At which strain along [100] under uniaxial stress does the density of ZnWO4 (P2/c) reach 7.431 g/cm³, within 0.004 g/cm³? We answer this with MACE-MPA-0 calculations in MACE. In this exercise, calculations are limited to -1.5, -0.75, 0, +0.75 and +1.5 %.

The first run, at 0 %, gives 7.473 g/cm³. At this point the result is too high, and stretching a crystal usually lowers its density. The search therefore continues with +1.5 %, which yields 7.429 g/cm³. This lies within the tolerance of the target, so no further runs are needed.